Aim of this experiment: find the thickness of a film with (100) faces that brings the work function of TiTaN (Cmmm) to 2.998 eV (tolerance 0.002 eV). Method: PBEsol, as implemented in SIESTA 5.4.2. Before these calculations, all structures were relaxed with PBE. In this protocol, the allowed settings are fixed to 3.5, 7, 10.5 and 14 Å. Intermediate settings cannot be run.

We begin with 10.5 Å, which yields 3.004 eV. The value is above the target. A single run does not show the direction, so we try 7 Å next and obtain 3.037 eV. Wrong direction. A run on the other side, at 14 Å, gives 2.998 eV. Since this value is within the tolerance, we stop here, after three runs.